**Which of the crystals of four elements comes closest to the wanted volume per atom**

Which of 15 crystals of four elements has a volume per atom of 28.154 Å³, within 0.900 Å³? The volume per atom is calculated with r2SCAN in VASP 6.6.1, one candidate at a time.

The candidates and their known mean atomic masses are listed here.

| candidate | structure | mean atomic mass (u) |
|---|---|---|
| Y3Sc2GaN6 | P2/m | 42.5 |
| HfTi4CrN6 | P3m1 | 42.2 |
| Lu2CoRu5B4 | Cmmm | 79.8 |
| CdCu2SnO4 | I4mm | 52.8 |
| HgPbTeS | R3m | 141.9 |
| ZnPbTeS | R3m | 108.1 |
| HfTiRu2N2 | Pm | 76.1 |
| Cs2NaBiI6 | I4/mmm | 125.9 |
| Ti2NbWO8 | C222 | 41.7 |
| Ga4InAg3S8 | P4/m | 60.9 |
| LuScTi2O7 | C2/c | 38.9 |
| Ga3In2Sb3N8 | Pm | 57.3 |
| Pb2CBr2O3 | P4/mbm | 79.3 |
| CdCu2SnSe4 | Ama2 | 84.3 |
| Hf2V2CN3 | C2/m | 64.1 |

For crystals of four elements, earlier results indicate that the volume per atom is mostly larger where the mean atomic mass is higher. This serves as a guide. For the first candidate, Ga4InAg3S8, the calculated volume per atom is 21.086 Å³. The value lies below the target. Next comes CdCu2SnSe4, which has a higher mean atomic mass, namely 84.3 u, and gives 24.700 Å³. A straight line through the last two results puts the target at a mean atomic mass of about 106.7 u. Of the remaining candidates, ZnPbTeS is nearest, with 108.1 u. It gives 30.827 Å³. No crystal was found. The mean atomic mass sought lies between 84.3 u and 108.1 u, according to the results obtained and the rule that directed the search. There is no untried candidate within these bounds. Of the crystals computed in three runs, ZnPbTeS came closest, with 30.827 Å³.